**A target band gap among crystals of space group C222**

Task: find, among 10 crystals of space group C222, a crystal whose band gap is 6.525 eV (tolerance 0.200 eV). Method: rSCAN, program: VASP, one candidate per run. Known in advance for every candidate: the mean atomic mass.

| candidate | mean atomic mass (u) |
|---|---|
| HfSi2O6 | 37 |
| Ta2NbGe6 | 99 |
| Si2CO6 | 18 |
| Si2GeO6 | 25 |
| AuPdSn8 | 125 |
| Si2SnO6 | 30 |
| TiSi2O6 | 22 |
| Ta2NbSi6 | 69 |
| Ta2NbAl6 | 69 |
| HfTiV2O8 | 38 |

Within crystals of space group C222, earlier results show that candidates with a higher mean atomic mass mostly have a smaller band gap. The next candidate is chosen accordingly. For AuPdSn8, the first candidate, the calculated band gap is 0.000 eV. Too low, so a lower mean atomic mass is chosen: HfTiV2O8, at 38 u. Result: 0.000 eV. The value is below the target. The next candidate, Si2CO6, has a lower mean atomic mass of 18 u and yields 6.661 eV. This crystal meets the target 6.525 eV within the tolerance, so it is the one sought. The search ends after three runs.